# NiCu (R-3m): setting the surface energy with the thickness of a film with (11-20) faces

We want to find the thickness of a film with (11-20) faces at which NiCu (R-3m) has a surface energy of 1.97 J/m², give or take 0.01 J/m². To find it, we run MACE-MPA-0 calculations in MACE. The available settings are limited to 3.7, 4.9, 6.2 and 7.4 Å.

Our first try is at 6.2 Å, which gives 2.05 J/m². That is too high, and a single run doesn't tell us which way to go, so a second run is made at 7.4 Å. It gives 2.08 J/m². The last step went the wrong way, so we try 3.7 Å, on the other side. It gives 1.97 J/m². This is close enough to the target, and no further runs are needed.